We want to find the strain along [100] under uniaxial stress at which the volume per atom of Co3Au3Ru2 (P4mm) reaches 14.63 Å³, within 0.01 Å³. We answer this with calculations using MACE-MPA-0 in MACE 0.3.16. Only the following settings are possible for the runs: -1, 0, +1 and +2 %.

The first result, at 0 %, is 14.55 Å³. The result was too low, so the setting had to change. From physics, stretching a crystal usually gives it more volume. This points to +2 %, which gave 14.63 Å³. This is within the tolerance, and the search is finished.